**Setting the minimum direct gap of W4SeS7 (P3m1) by varying the biaxial strain in the (0001) plane**

Using PBE+D3(BJ) in GPAW 26.7.0, we search for the biaxial strain in the (0001) plane at which the minimum direct gap of W4SeS7 (P3m1) equals 1.147 eV, give or take 0.020 eV. Calculations are available only at 0, +0.8, +1.6 and +2.4 %, so the answer has to be one of these settings.

We begin at 0 % and obtain 1.377 eV.

Starting from the end of the range gave a value that was too high. That leaves settings on one side only. With +1.6 % the result is 1.150 eV. This is within the tolerance, so the search ends here.